## Locating the strain along [010] under uniaxial stress at which MgCd2SnO4 (Amm2) reaches a target transverse strain

We search for the strain along [010] under uniaxial stress at which the transverse strain of MgCd2SnO4 (Amm2) reaches -0.54 % within 0.05 %, using r2SCAN+D3(BJ) calculations in VASP 6.6.1. The available settings are limited to -2, -1, +1 and +2 %.

The search begins at +1 %, which gives -0.28 %. We know that a crystal that is stretched in one direction usually shrinks across it. As the present value is too high, the search continues with +2 % and obtains -0.56 %. The result meets the target of -0.54 % within the tolerance, so the search stops after two runs. An interpolation between the runs places exactly -0.54 % at about +1.93 %.